**Selecting, from crystals of three elements, a crystal of given minimum direct gap**

The question considered here is which of 9 crystals of three elements reaches a minimum direct gap of 3.75 eV to within 0.10 eV. Calculations in GPAW 26.7.0 with WC address it, candidate by candidate. For each candidate, the formation energy has been determined in previous calculations, as summarised in the table below.

```
candidate                  formation energy (eV/atom)
AlGaO3 (R3c)                                  -2.4944
ScAsO4 (Cmmm)                                 -2.1798
Al3Sb2As (I-4m2)                              -0.2218
CaZrO3 (cubic perovskite)                     -3.2186
BeHgS2 (P6_3mc)                               -0.5190
BaTiO3 (cubic perovskite)                     -3.1876
Sr2SiO4 (I4/mmm)                              -2.9104
YAlN2 (R-3m)                                  -1.3852
TiNiSi (half-Heusler)                         -0.8146
```

As earlier results for crystals of three elements show, those with a higher formation energy mostly have a smaller minimum direct gap, and this relationship informs the order in which candidates are examined.

1. The first candidate is Sr2SiO4, with a minimum direct gap of 4.61 eV.
2. The result is above the target, which points to a crystal with a higher formation energy. For ScAsO4, with a formation energy of -2.1798 eV/atom, the value obtained is 0.77 eV.
3. The straight line defined by the last two results reaches the target at a formation energy of approximately -2.7468 eV/atom. The next calculation is therefore made for AlGaO3, whose formation energy of -2.4944 eV/atom is closest, and gives 3.77 eV.

With this result, the crystal sought has been found, the target of 3.75 eV having been met after three runs.